### How the share of As replaced by P can bring GaInAs2 (Amm2) to a wanted lattice parameter b

To find out at which share of As replaced by P the lattice parameter b of GaInAs2 (Amm2) equals 16.1101 Å to within 0.0200 Å, a series of r2SCAN calculations was run in the unnamed plane-wave code. Only the settings 0, 12.5, 62.5, 87.5 and 100 % were available for the runs.

I started with a run at 100 %, which gives 16.0627 Å. A value below the target was obtained in the first run, which used a setting at one end of the range. The search is therefore continued on the one remaining side, with 62.5 %. The result is 16.2815 Å. Drawing a straight line through the last two results, the target would be reached at about 92 %. The closest setting available is 87.5 %, and it gives 16.1224 Å. Since this result lies within the tolerance, the search was complete after three runs.